# Search over the pressure for a specified change in volume per atom in La2AlGaO6 (R-3)

For La2AlGaO6 (R-3), we look for the pressure giving a change in volume per atom of −4.95 %, accepting results within 0.30 %. The calculations use PBE in VASP. The permitted settings are fixed at 5, 10, 15 and 20 GPa, and no other values can be requested.

Starting at 20 GPa gives a value of −9.05 %.

With the first run at the limit of the range giving too low a value, the remaining settings all lie on one side of it. Of these, 10 GPa is taken next. The result is −5.09 %.

This meets the target of −4.95 % within the tolerance, which concludes the search.